## Finding the biaxial strain in the (001) plane that gives Cs2CdPbBr6 (Fm-3m) a chosen volume per atom

The task was to set the biaxial strain in the (001) plane so that Cs2CdPbBr6 (Fm-3m) had a volume per atom of 36.355 Å³, within 0.100 Å³. Calculations with PBEsol in GPAW answered it. We could run the calculations at -2, -1, 0, +1 and +2 % and at no other settings.

At −1 %, the first run gave 35.863 Å³. So far the result was too low. It is known that stretching a crystal usually gives it more volume. That pointed to 0 % as the next setting. The run gave 36.390 Å³. The target was 36.355 Å³, and this result fell within the tolerance. The search ended.